Finding the pressure at which In2CdSe4 (I-42m) reaches a target mean nearest-neighbour distance

The mean nearest-neighbour distance of In2CdSe4 (I-42m) depends on the pressure. Using PBE in GPAW 26.7.0, we search for the setting that brings it to 2.610 Å, within 0.002 Å. Each run must use one of the following settings: 0, 1.5, 3 and 4.5 GPa.

At 0 GPa, the calculation yields 2.645 Å. The value obtained so far is too high. Since pressure usually brings the atoms closer together, the next run uses 3 GPa, which gives 2.611 Å. With this value the target of 2.610 Å is met within the tolerance, and the search is finished.